Let's find which strain along [001] under uniaxial stress brings the volume per atom of LiAg3Rh2O6 (C2/m) to 12.98 Å³, within 0.01 Å³. The calculations use MACE-MPA-0 in MACE 0.3.16. The set of possible runs is limited to 0, +1.5, +3 and +4.5 %.

So first we try 0 %. That gives 12.87 Å³.
The current value is too low. It is known that stretching a crystal usually gives it more volume. Following that, the next setting is +1.5 %, with a result of 12.93 Å³.
Using a straight line through the two latest runs, we'd expect the target at about +2.8 %. We run the nearest setting, +3 %, and get 12.98 Å³.
This result is within the tolerance, which ends the search.

Putting it all together, this table shows each run in the sequence we did them.

```
strain (%)  volume per atom (Å³)
0                          12.87
1.5                        12.93
3                          12.98
```